# A crystal with the wanted volume per atom among crystals of space group Pm that contain selenium

Here is the search for a volume per atom of 31.7 Å³, within 0.6 Å³, among 12 crystals of space group Pm that contain selenium. Each candidate was calculated in turn with PBE in Quantum ESPRESSO 7.5. Below is the mean atomic mass of each candidate, which was known beforehand.

| candidate | mean atomic mass (u) |
|---|---|
| Cd3PbTe2Se2 | 119.70 |
| Cd5HgTeSe2S3 | 95.36 |
| NaLiMn2Se4 | 56.96 |
| MgZnSeS | 50.18 |
| BeCd2HgSe4 | 93.79 |
| Ge2TeSe | 87.96 |
| ZrHfTi2Se8 | 83.10 |
| Cd5HgSe3S3 | 91.31 |
| Sc2GaSbTe5Se | 99.84 |
| Fe2SeS3 | 47.81 |
| Fe2Se3S | 63.44 |
| Sc3GaTe5Se | 92.16 |

For crystals of space group Pm that contain selenium, previous results suggest that the mean atomic mass and the volume per atom mostly rise together. Candidates with a higher mean atomic mass should therefore have a larger volume per atom, and I chose on that basis.

First up was MgZnSeS, with a result of 23.3 Å³. That is too low, so the next candidate needed a higher mean atomic mass: Ge2TeSe, with 87.96 u. It gave 26.2 Å³. With the result too low, Sc2GaSbTe5Se came next because of its higher mean atomic mass (99.84 u). It gave 31.4 Å³. That matches the target of 31.7 Å³, so the search among the crystals ended here after three runs.